This search concerns ScTaSn2O6 (Fm-3m): which pressure brings its lattice parameter a to 7.937 Å, within 0.010 Å? Each run is a calculation with LAK in VASP 6.6.1. The available settings are limited to 0, 5, 10 and 20 GPa, and no runs can be made at other values.

The initial run at 0 GPa gives a value of 8.192 Å. The value obtained is too high. Physically, pressure usually shortens the lattice parameters. The search accordingly proceeds to 10 GPa, with a result of 8.049 Å. Drawing a straight line through the last two results places the target at about 17.8 GPa. The run is made at 20 GPa, the nearest setting, and gives 7.933 Å. The result lies within the tolerance of the target value, so the search is complete after three runs.